### A target change in volume per atom for TiSi2GeO8 (P3m1) and the pressure that yields it

The change in volume per atom of TiSi2GeO8 (P3m1) depends on the pressure. We look for the pressure that gives −6.648 %, within 0.400 %. For this we run r2SCAN calculations in VASP 6.6.1. Only a fixed set of settings is available. These are 5, 10, 15 and 20 GPa.

At 20 GPa, the first run gives −11.804 %. The first run was made at an extreme setting. Its result was too low. That leaves only the settings on one side. The next choice is 15 GPa, which gives −9.417 %.

A linear estimate from the last two runs points to about 9.2 GPa. We take the nearest setting, 10 GPa. The result is −6.725 %. This value is close enough to the target. No further runs are needed.